For Si3Ge (P-4m2), the goal is a Poisson's ratio of 0.241 within 0.002, and PBEsol calculations in Quantum ESPRESSO are used to find the biaxial strain in the (001) plane that achieves it. Only the settings -2.4, -1.6, -0.8 and 0 % were available for the calculations, and any answer must be drawn from them.

A first calculation at 0 % gives 0.224.

With the first run at a limit of the range and its value too low, the search could move in one direction only. It turned next to −0.8 %, and the result was 0.232.

The straight line through the two latest points crosses the target at about −1.70 %, and the nearest available setting, −1.6 %, yields 0.240.

The value is therefore acceptable, and the search concludes after three runs in total.

All of these runs are collected in the following table in the order in which they were carried out.

```
strain (%)  Poisson's ratio
0                     0.224
−0.8                  0.232
−1.6                  0.240
```